## Finding the shear strain between [0001] and [1-100] that gives Zr3Hf4N7 (R-3m) the wanted mean nearest-neighbour distance

To find the shear strain between [0001] and [1-100] that brings the mean nearest-neighbour distance of Zr3Hf4N7 (R-3m) to 2.2274 Å, within a tolerance of 0.0010 Å, a sequence of PBEsol calculations was run with VASP 6.6.1. Because runs can be performed only at 0, +1.5, +3 and +4.5 %, the discussion that follows is confined to these settings.

At 0 %, the initial calculation yields 2.2420 Å.

A value that is too high at the very end of the range leaves only the settings on one side to be tried, and the search accordingly moved to +3 %, where the result was 2.2272 Å.

Since this meets the target of 2.2274 Å within the tolerance, the search ended here, having required two runs in all.